Which of 11 crystals of three elements has a band gap of 4.5 eV, within 0.2 eV? The band gap is calculated for one candidate at a time with PBE in ABINIT. Before these calculations, the structures were relaxed with a different method, PBEsol.

The mean atomic mass of each candidate is already known and is listed below:

```json
[
  {"candidate": "Cs6Cl4O (R-3c)", "mean atomic mass (u)": 86.8},
  {"candidate": "InAgSe2 (I-42d)", "mean atomic mass (u)": 95.2},
  {"candidate": "Ga3P2N (P3m1)", "mean atomic mass (u)": 47.5},
  {"candidate": "GaIn2P3 (P3m1)", "mean atomic mass (u)": 65.4},
  {"candidate": "GaIn3P4 (R3m)", "mean atomic mass (u)": 67.3},
  {"candidate": "ZnCdTe2 (P3m1)", "mean atomic mass (u)": 108.2},
  {"candidate": "Li8SnO6 (R-3)", "mean atomic mass (u)": 18.0},
  {"candidate": "KTaF6 (P4_2/mcm)", "mean atomic mass (u)": 41.8},
  {"candidate": "Pt3Se4S2 (R3)", "mean atomic mass (u)": 107.2},
  {"candidate": "HfFeB (P-62m)", "mean atomic mass (u)": 81.7},
  {"candidate": "Li2CO3 (C2/m)", "mean atomic mass (u)": 12.3}
]
```

In earlier results for crystals of three elements, mean atomic mass and band gap have mostly moved in opposite directions, a higher mean atomic mass going with a smaller band gap. This helps decide which candidate to try.

The search starts with GaIn2P3, whose band gap comes out as 0.6 eV. Too low, so Li2CO3 is tried next, with a lower mean atomic mass of 12.3 u. Its result is 4.5 eV. That matches the target of 4.5 eV, and the search stops with this crystal.